We want the biaxial strain in the plane normal to [001] at which AgBr (rock salt) has a pressure of 0.23 GPa, to within 0.03 GPa, and we find it with r2SCAN calculations in the unnamed code. The choice is limited to the settings that can actually be calculated, namely -3.01, -0.52, -0.36, -0.22 and +2.36 %.

The search opens at +2.36 %, with a result of −0.81 GPa. With the current value too low, we can use a simple physical fact. Stretching a crystal lowers the pressure in it. Following this, the search moves to −0.22 % and obtains 0.10 GPa. Drawing a straight line through the last two results puts the target near −0.59 %. We take −0.52 %, the closest setting on offer, and get 0.24 GPa. With this result inside the tolerance, the search is complete after three runs.

All of the runs mentioned so far are collected below, in the order they were done.

| strain (%) | pressure (GPa) |
|---|---|
| 2.36 | −0.81 |
| −0.22 | 0.10 |
| −0.52 | 0.24 |